This search goes through 11 crystals that contain phosphorus one at a time, calculating the mean nearest-neighbour distance with PET-OMat-S in UPET 0.3.1, until one reaches 2.086 Å within 0.030 Å. For guidance, the known mean atomic mass of each candidate:

```
candidate     structure  mean atomic mass (u)
GaP            wurtzite                  50.3
LiFePO4            Pnma                  22.5
Mn3Pd3AsP2        P-62m                  69.0
InTlPt10AsP        Pmm2                 169.7
Hf4P4C           I4/mmm                  94.4
In4SbAsP2            C2                  89.7
AlGaAsP           P-4m2                  50.7
AlB3As2P2            Cm                  33.9
SiP2C                P1                  25.5
GaBSbP       I2_12_12_1                  58.3
AlB4P5               Cm                  22.5
```

Earlier results for crystals that contain phosphorus show that those with a higher mean atomic mass mostly have a larger mean nearest-neighbour distance, which guides the choice here. A first run on Mn3Pd3AsP2 returns a mean nearest-neighbour distance of 2.456 Å. Above target, hence a candidate with a lower mean atomic mass: LiFePO4, with 22.5 u, giving 1.714 Å. On a straight line through the last two results, the target would lie at a mean atomic mass of roughly 45.8 u. Among the remaining candidates GaP comes closest, with 50.3 u. It gives 2.383 Å. The last two results, joined by a straight line, point to a mean atomic mass of about 38.0 u. Running AlB3As2P2 (33.9 u), the nearest remaining, gives 2.072 Å. That matches the target of 2.086 Å. Search closed after four runs.